The task is to find which of 11 films with (11-20) faces has a net spin moment per atom of 1.730 μB, within 0.050 μB. The net spin moment per atom is calculated for one candidate at a time with PBEsol in the unnamed code. Earlier calculations provide the mean nearest-neighbour distance for the candidates as follows.

| candidate | crystal structure | film | mean nearest-neighbour distance (Å) |
|---|---|---|---|
| NaCrS2(11-20) | R-3m | 8.8 Å | 2.4377 |
| ZrCrCN(11-20) | P3m1 | 4.5 Å | 1.9894 |
| EuZn2P2(11-20) | P-3m1 | 4.0 Å | 2.4489 |
| LiGdSe2(11-20) | R-3m | 8.1 Å | 2.6198 |
| Ni6Pt(11-20) | R-3m | 3.8 Å | 2.3408 |
| VTl2CS(11-20) | P-6m2 | 3.5 Å | 2.2814 |
| NaCrSe2(11-20) | R-3m | 5.6 Å | 2.5571 |
| MnNiF6(11-20) | R-3 | 7.4 Å | 1.7987 |
| Ti3V10Cr2C10(11-20) | – | 7 Å, Cr at the surface | 1.9565 |
| BiFeO3(11-20) | R3c | 8.2 Å | 1.9593 |
| MgZnCuO3(11-20) | P3m1 | 8.0 Å | 1.8940 |

Earlier results for films with (11-20) faces show that those with a larger mean nearest-neighbour distance mostly have a larger net spin moment per atom. The search uses this to choose the next candidate.

1. Calculation of Ti3V10Cr2C10(11-20) comes first and gives 0.140 μB.
2. Since the value is below the target, a crystal with a larger mean nearest-neighbour distance is chosen next. This is LiGdSe2(11-20), at 2.6198 Å, and it gives 1.750 μB.

That is within the tolerance, which ends the search with this crystal.